Among 9 crystals of space group F-43m, which one has a minimum direct gap of 2.041 eV, to within 0.100 eV? Candidates are calculated one after the other with WC in SIESTA. The mean nearest-neighbour distance of each candidate is known from earlier calculations and is listed below.

```
candidate   mean nearest-neighbour distance (Å)
ZnSO4                                    1.5584
CaSO4                                    1.6094
SrHfTiPbO6                               2.1422
PtTeS                                    2.4963
Li2CuSb                                  2.7279
HgSO4                                    1.6095
SrZrHfPbO6                               2.2308
Si5GeN8                                  1.8452
Hf5GeN8                                  2.0501
```

For crystals of space group F-43m, previous results indicate that the minimum direct gap is mostly smaller where the mean nearest-neighbour distance is larger. The next candidate is chosen on this basis. Hf5GeN8 is taken as the first candidate. The calculated minimum direct gap is 0.616 eV. As the result is too low, a candidate with a smaller mean nearest-neighbour distance is taken next. For HgSO4 (1.6095 Å), the calculation gives 1.984 eV. The value agrees with the target of 2.041 eV within the tolerance, so this crystal is the one being looked for.